Problem: which of 10 crystals of the WC type has an elastic constant C13 of 20.9 GPa, within 3.0 GPa? The elastic constant C13 is calculated for one candidate at a time with PET-OMat-S in UPET 0.3.1. Earlier calculations give the following values of mean nearest-neighbour distance for the candidates.

```
candidate  mean nearest-neighbour distance (Å)
NbCu                                     2.782
CoAg                                     2.709
CoPt                                     2.643
NbP                                      2.555
WN                                       2.208
CoCu                                     2.489
HfV                                      2.901
ErSc                                     3.343
TiCu                                     2.708
FePd                                     2.671
```

Earlier results for crystals of the WC type show that those with a larger mean nearest-neighbour distance mostly have a lower elastic constant C13. This guides the choice of the next candidate.

For CoCu, the first candidate, the result is 88.6 GPa. To bring the value down, NbCu is calculated (mean nearest-neighbour distance 2.782 Å, larger): 82.2 GPa. Too high, then. Next is HfV, whose mean nearest-neighbour distance of 2.901 Å is larger, and it yields 92.1 GPa. Against the rule of thumb, the result for HfV moved away from the target, so mean nearest-neighbour distance is not all that counts. The search continues. To bring the result down, the search picks a crystal with a larger mean nearest-neighbour distance: ErSc (3.343 Å). It gives 21.1 GPa. With this crystal the search ends after four runs.